For TiWO4 (Cmmm), the biaxial strain in the (010) plane is changed until the density comes to 7.51 g/cm³, within 0.02 g/cm³. Method: PBE. Program: VASP. Runs are available only at -2, -1, 0, +1 and +2 %.

First run: 0 %, giving 7.38 g/cm³.

The value so far is too low. Since stretching a crystal usually lowers its density, the next setting is −1 %. It gives 7.50 g/cm³.

That is close enough to 7.51 g/cm³. Search done after two runs.